### Selecting from crystals that contain tin by formation energy

Which of 13 crystals that contain tin has a formation energy of -0.80 eV/atom, within 0.10 eV/atom? The formation energy is calculated for one candidate at a time with r2SCAN in VASP.

From earlier calculations, the mean nearest-neighbour distance of every candidate is already known, as listed below.

```
candidate,structure,mean nearest-neighbour distance (Å)
Ti3GeSnC3,P4/mmm,2.2669
Na2HgSnSe3S,Cm,2.6038
Sr2TiSnO6,P4/mmm,2.1375
Cs2SnPbBr2Cl4,I4/mmm,3.0498
SiGeSn2O8,Cmm2,1.8703
LaSn2O6,I-42m,2.0881
SnC,rock salt,2.3772
In3Sn,I4/mmm,3.3053
In2CuSn3,P6_3/mmc,2.8345
MgSn2O3,Cmm2,2.0606
ZnCdSn2As2P2,P1,2.4697
BaAl2SnO6,P4/mmm,2.0052
HfTiSn2S8,C2/m,2.4971
```

In earlier results for crystals that contain tin, those with a larger mean nearest-neighbour distance were mostly the ones with a higher formation energy. This is used to pick the next candidate.

1. For Sr2TiSnO6, the first candidate, the result is -2.98 eV/atom.
2. With the value below the target, In2CuSn3 is tried next for its larger mean nearest-neighbour distance of 2.8345 Å. The result is 0.08 eV/atom.
3. From a linear estimate through the last two results, the target lies near a mean nearest-neighbour distance of 2.6341 Å. The closest remaining candidate is Na2HgSnSe3S, at 2.6038 Å, which gives -0.74 eV/atom.

The target is met by Na2HgSnSe3S, at -0.74 eV/atom.